The task is to find the pressure that brings the minimum direct gap of MoN2 (P6_3/mmc) to 1.68 eV, within 0.01 eV. Calculations with HSE06 in VASP answer it. These calculations start from structures that we relax beforehand with r2SCAN. At present the workflow accepts just the settings 0, 5, 10, 15 and 20 GPa.

Our first run uses 0 GPa and returns 1.60 eV. Because the first run starts at the end of the available range and falls short of the target, the search continues only on the remaining side. Setting 5 GPa follows and yields 1.65 eV. By a linear estimate, the target lies at about 8.0 GPa. The run at 10 GPa, the nearest available setting, gives 1.70 eV. The search ends without a match. Settings 5 GPa and 10 GPa are neighbours and enclose 1.68 eV, yet both miss the tolerance. Of the two, 10 GPa gives the closer value, 1.70 eV, and a linear estimate places the target near 8.0 GPa.